Search over strain along [010] under uniaxial stress for TaNb7N8 (Pmm2), target density 8.992 g/cm³ within 0.004 g/cm³, using CHGNet 0.3.0 in the chgnet package. Settings other than 0, +1.5, +3 and +4.5 % cannot be run.

The first setting, +3 %, gives 8.967 g/cm³. Stretching a crystal usually lowers its density. With the value too low, this points to 0 %, which gives 9.024 g/cm³. A straight line through the last two runs reaches the target near +1.7 %. The nearest available setting is +1.5 %, which gives 8.993 g/cm³. That meets the target of 8.992 g/cm³ within tolerance after three runs. Search complete.